### Finding the share of S replaced by Se that gives PbS (rock salt) the wanted volume per atom

We want to find the share of S replaced by Se at which PbS (rock salt) has a volume per atom of 25.683 Å³, within 0.100 Å³. The runs are done with PET-OMAD-S in UPET. Keep in mind that calculations are available only at 0, 25, 50, 75 and 100 %, so the answer has to be one of these settings.

The first run, at 50 %, gives 27.109 Å³.

Too high. To learn which direction helps, we make a second run at 75 % and obtain 27.782 Å³.

The last step went the wrong way, so we try 25 %, on the other side. This gives 26.430 Å³.

Since the last step helped but did not reach the target, we push on to 0 % and get 25.736 Å³.

That is close enough to the target of 25.683 Å³, and the search ends after four runs.